# Searching crystals that contain zinc for a chosen shear modulus

This search goes through 13 crystals that contain zinc to find one with a shear modulus of 66.84 GPa, within 3.00 GPa. The shear modulus is calculated with SevenNet-0 in SevenNet, one candidate at a time.

Since the formation energy of each candidate was calculated earlier, we can list it right away:

| candidate | structure | formation energy (eV/atom) |
|---|---|---|
| MgZnSn2O6 | R3 | −1.840 |
| Y3ZnTlP4 | P-43m | −0.757 |
| MgZnO2 | R-3m | −2.036 |
| ZnCo3Si5 | P3m1 | −0.371 |
| Zn5Te4Se | R3m | −0.526 |
| BaZnNF | P4/nmm | −1.500 |
| MgZn2Se3 | Pmm2 | −0.890 |
| Mn3Zn4Cu | Im-3m | 0.068 |
| Zn4CdO5 | R3m | −1.350 |
| ZnFeCo2 | Heusler | −0.097 |
| ZnAl2O4 | spinel | −2.658 |
| Zn2Hg2SeS3 | P3m1 | −0.435 |
| ZnSiO3 | Pnma | −2.023 |

For crystals that contain zinc, earlier results show a common pattern: when the formation energy is higher, the shear modulus is mostly lower. Let's use that to pick candidates.

1. As a first try, ZnFeCo2 gives 51.20 GPa.
2. That falls short, so the next candidate is Zn5Te4Se, with a lower formation energy of −0.526 eV/atom. Its result is 16.49 GPa.
3. The result for Zn5Te4Se moved away from the target, against the rule of thumb. So formation energy is not all that counts, and the search continues. Because the result is too low, we choose MgZnSn2O6, whose formation energy of −1.840 eV/atom is lower. Its result is 51.06 GPa.
4. From the last two results, a linear estimate points to a formation energy of roughly −2.440 eV/atom. We try ZnAl2O4, whose formation energy of −2.658 eV/atom is nearest, and obtain 89.61 GPa.
5. A straight line through the last two results puts the target at a formation energy of about −2.175 eV/atom. Among the crystals left, MgZnO2 comes nearest (−2.036 eV/atom), and it gives 65.87 GPa.

This is the crystal we were looking for, so the search is finished.